Calculations at the PBE+D4 level in CP2K 2026.2 were used to locate the thickness of a film with (110) faces at which KCl (CsCl type) attains a minimum direct gap of 4.228 eV, to within 0.007 eV. Runs can be carried out only at 8.1, 10.9, 13.6 and 16.3 Å, with no intermediate settings.

The search starts at 16.3 Å with a result of 4.283 eV. With the first run placed at one end of the range of settings and its result too high, all remaining candidates lie on a single side. Among them, 13.6 Å comes next, and it gives 4.260 eV. The value approaches the target but does not yet reach it. Going further, to 8.1 Å, gives 4.135 eV. Because the target lies between the values found at 8.1 Å and 13.6 Å, a run at 10.9 Å, between these settings, followed and gave 4.228 eV. The value is within the tolerance, which ends the search.